For BiSe (rock salt), a lattice parameter a of 5.69 Å is wanted, with a tolerance of 0.02 Å. The share of Bi replaced by Y is changed from run to run, and the lattice parameter a is calculated each time with PBEsol in VASP. Runs are restricted to a fixed set of settings, namely 0, 25, 50, 75 and 100 %.

First, the calculation is run at 75 %, giving 5.82 Å.

So far the value is too high. One run is not enough to show which way to go, so the calculation is repeated at 50 %, giving 5.92 Å.

The last step was in the wrong direction. For this reason the next calculation is made at 100 %, on the other side, and 5.69 Å is found.

The required accuracy has been reached, and the search is finished with three runs.